Of 9 crystals that contain copper, which reaches a phonon-limited resistivity at 300 K of 10.31 μΩ cm, within 0.70 μΩ cm? Calculations with PBEsol in the unnamed code answer this, one candidate at a time.

Values of the Drude plasma energy, taken from earlier calculations, are listed for all candidates.

| candidate | structure | Drude plasma energy (eV) |
|---|---|---|
| Ta2CuIr | I4/mmm | 5.716 |
| CuPt2 | CdI2 type | 7.519 |
| InCu2Sn | P-6m2 | 7.880 |
| TiCuW | P4/nmm | 4.535 |
| CuPt | R-3m | 7.083 |
| CuAgSb2 | P-3m1 | 7.093 |
| ZrNi4Cu | F-43m | 3.702 |
| Ti3AlCu2 | P4/mmm | 4.410 |
| Cu2Rh | CdI2 type | 6.621 |

For crystals that contain copper, earlier results link a higher Drude plasma energy to a lower phonon-limited resistivity at 300 K in most cases. The choice follows this rule.

First candidate: CuAgSb2. Its phonon-limited resistivity at 300 K comes out as 15.48 μΩ cm. Too high. Next is a crystal with a higher Drude plasma energy: InCu2Sn, at 7.880 eV. It gives 5.92 μΩ cm. The last two results, joined by a straight line, suggest a Drude plasma energy of about 7.519 eV. The nearest candidate still available is CuPt2 at 7.519 eV. It gives 6.30 μΩ cm. No candidate was found for the target of 10.31 μΩ cm. The expected Drude plasma energy lies between 7.093 eV and 7.519 eV, as set by the results and the search rule, and no untried candidate has a value there. CuPt2 came closest, with 6.30 μΩ cm.